We calculate the density of 8 crystals that contain oxygen one by one with r2SCAN in the unnamed plane-wave code until one reaches 6.8 g/cm³ within 0.1 g/cm³. We start from the known mean atomic mass of the candidates, listed below.

| candidate | structure | mean atomic mass (u) |
|---|---|---|
| KLaZr2O6 | Pmm2 | 45.6 |
| ZnCd5O6 | Amm2 | 60.3 |
| Na2CoSnO4 | C2/m | 36.0 |
| K5Li3O4 | P-43m | 23.4 |
| NaNdO2 | I4_1/amd | 49.8 |
| GaInCu2O4 | C2/m | 47.0 |
| ZrGeO4 | I4_1/amd | 38.0 |
| HgO | rock salt | 108.3 |

Earlier results for crystals that contain oxygen show that those with a higher mean atomic mass mostly have a higher density. This guides the choice of candidates.

We begin with ZrGeO4, which gives 5.4 g/cm³. Since the result is too low, the next candidate has a higher mean atomic mass. We choose NaNdO2 (49.8 u) and obtain 5.5 g/cm³. To bring the result up, we take a crystal with a higher mean atomic mass, namely ZnCd5O6 at 60.3 u. Its result is 6.8 g/cm³. With this value within the tolerance, the search has found its crystal after three runs.